In this exercise we look among 11 films with (100) faces that contain oxygen for one with an ionisation energy of 5.61 eV, within 0.10 eV. The ionisation energy is calculated for one candidate at a time with HSE06@PBE in GPAW 26.7.0. The crystal structures used here had been relaxed beforehand with PBEsol. For every candidate the band gap is known from earlier calculations, and the table below summarises these values.

| candidate | crystal structure | film | band gap (eV) |
|---|---|---|---|
| RbAuO2(100) | Cmcm | 7.1 Å | 2.638 |
| ZrO2(100) | Pca2_1 | 5.3 Å | 5.653 |
| NbGaO4(100) | C2/m | 11.9 Å | 5.308 |
| SrHfO3(100) | I4/mcm | 8.6 Å | 5.274 |
| LaAgSO(100) | P4/nmm | 8.1 Å | 2.278 |
| Bi2Se2O(100) | P4/nmm | 4.0 Å | 1.872 |
| NbNO(100) | I4_1md | 7.8 Å | 2.915 |
| CaLi2GeO4(100) | I-42m | 12.8 Å | 5.337 |
| La2AlGaO6(100) | I4/m | 10.8 Å | 4.976 |
| Ta2O5(100) | Pmmn | 7.7 Å | 4.465 |
| YTaO4(100) | P2_1 | 5.1 Å | 4.705 |

The choice of candidates is guided by earlier results for films with (100) faces that contain oxygen, in which a larger band gap mostly comes with a higher ionisation energy.

We begin the search with LaAgSO(100), obtaining an ionisation energy of 4.73 eV. Since we are below the target, the next candidate should have a larger band gap. We choose NbNO(100), whose band gap is 2.915 eV, and get 7.17 eV. From the last two results, a linear estimate gives a band gap of roughly 2.508 eV. Among the candidates left, RbAuO2(100) is nearest with 2.638 eV. The result is 4.90 eV. No untried candidate has a band gap between 2.638 eV and 2.915 eV, which is the range that the results so far and the guiding rule point to for the crystal we are after. The search for a crystal meeting the target of 5.61 eV therefore finishes after three runs without a match, and the best result remains that of RbAuO2(100), at 4.90 eV.